# Locating a target electron affinity among films with (001) faces that contain fluorine

Suppose we need a crystal with an electron affinity of 3.616 eV, within 0.100 eV, from a set of 8 films with (001) faces that contain fluorine. Calculations with LDA in SIESTA 5.4.2 are done for one candidate after another. Earlier calculations give the band gap for every candidate, as listed in the following table.

```
candidate       crystal structure                     film  band gap (eV)
MgF2(001)                  rutile                   13.8 Å          6.154
Zn3Cd2F10(001)                  –   8 Å, Cd at the surface          3.015
SrF2(001)                    Pnma                    3.7 Å          7.499
Mg2Zn3F10(001)                  –   8 Å, Mg at the surface          4.444
Li2TiF6(001)             P4_2/mnm                    4.5 Å          4.791
Li3Ag2F5(001)                   –  10 Å, Ag at the surface          0.164
ZnF2(001)                  rutile                    6.3 Å          4.223
Zn3Hg2F10(001)                  –   8 Å, Hg at the surface          2.470
```

In earlier results for films with (001) faces that contain fluorine, the band gap and the electron affinity mostly move in opposite directions, those with a larger band gap having a smaller electron affinity. We follow this trend in choosing.

The search opens with Zn3Hg2F10(001), whose electron affinity is 4.029 eV. This is too high, so we turn to a crystal with a larger band gap: Zn3Cd2F10(001), with 3.015 eV. It gives 3.682 eV. This crystal is the one we were looking for, found after two runs.